Screening crystals with the fluorite structure by elastic constant C12

Which of 14 crystals with the fluorite structure has an elastic constant C12 of 134.2 GPa, within 5.0 GPa? Elastic constant C12 is calculated one candidate at a time with r2SCAN in VASP. Each candidate already has a calculated formation energy, listed below.

| candidate | formation energy (eV/atom) |
|---|---|
| SrCl2 | -2.84 |
| HgF2 | -1.61 |
| IrSi2 | -0.54 |
| NiGe2 | -0.12 |
| ZrS2 | -1.51 |
| CaF2 | -4.26 |
| NiCu2 | 0.48 |
| LaH2 | -0.75 |
| CoGe2 | -0.04 |
| ScH2 | -0.75 |
| CdF2 | -2.49 |
| BaCl2 | -2.94 |
| TiO2 | -3.10 |
| NiSi2 | -0.35 |

Earlier results for crystals with the fluorite structure show that those with a higher formation energy mostly have a higher elastic constant C12. This guides the choice.

ScH2 first: 60.6 GPa. That is too low, so the next candidate has a higher formation energy: NiCu2, with 0.48 eV/atom. It gives 132.3 GPa. This crystal lies within tolerance of the target, and the search is complete.